We search 14 crystals that contain indium for a band gap of 1.15 eV, with a tolerance of 0.07 eV. Candidates are calculated one by one using rev-vdW-DF2 in CP2K. Structure relaxation was done separately, with PBE, before these runs.

Each candidate's mean atomic mass is already available. The table lists it.

| candidate | structure | mean atomic mass (u) |
|---|---|---|
| AlIn2BN4 | Cm | 40 |
| Sc2GaInCd2O8 | C2/m | 45 |
| AlInAs2 | F-43m | 73 |
| InTe | I4/mcm | 121 |
| Y2InN3 | C2/c | 56 |
| ScGaInN3 | P-3m1 | 45 |
| In2Si2O7 | C2/m | 36 |
| Al2InSb3 | P3m1 | 89 |
| In5As3P2 | R3m | 86 |
| InRh | CsCl type | 109 |
| Y4Sc2AlInN8 | P1 | 44 |
| In2Pt8As | P4/mmm | 170 |
| Y2Sc2InN5 | I4/mmm | 45 |
| AlInBi2 | R-3m | 140 |

For crystals that contain indium, earlier results link a higher mean atomic mass to a smaller band gap in most cases. The choice of candidates follows this rule.

1. The first candidate is Sc2GaInCd2O8. Its band gap comes out as 1.73 eV.
2. This is too high, so the next candidate has a higher mean atomic mass: AlInAs2, with 73 u. It gives 0.39 eV.
3. Drawing a straight line through the last two results gives a mean atomic mass of about 57 u for the target. Next, then, is Y2InN3 (56 u), with 1.14 eV.

The search ends with this crystal, which meets the target after three runs.